Which of 13 crystals of space group P-3m1 reaches an elastic constant C44 of 123 GPa, within 4 GPa? To answer this, I computed the elastic constant C44 of one candidate at a time with PET-OMat-S in UPET 0.3.1.

The following table gives the previously calculated formation energy for each candidate.

```
candidate,formation energy (eV/atom)
Co2NiCu3,0.208
NiWP2,-0.394
Cu2AuBi3,0.061
Al2GaAs3,-0.126
ZrHf2WN4,-1.094
LaMg2Ge2,-0.497
In3Co2Ni,0.067
HfTi2CN2,-1.523
YInN2,-0.766
CoPd2Si6,-0.299
CoNi2,-0.003
FeNiTe2,-0.045
Mn4Sn2CN,-0.055
```

The choice of candidates was guided by earlier results for crystals of space group P-3m1, in which a higher formation energy was mostly accompanied by a lower elastic constant C44.

1. The search opened with LaMg2Ge2, which yielded 27 GPa.
2. The value falls short of the target. I therefore chose a candidate with a lower formation energy, namely ZrHf2WN4 (-1.094 eV/atom), and obtained 124 GPa.

With this result inside the tolerance, I identified this crystal as the one sought.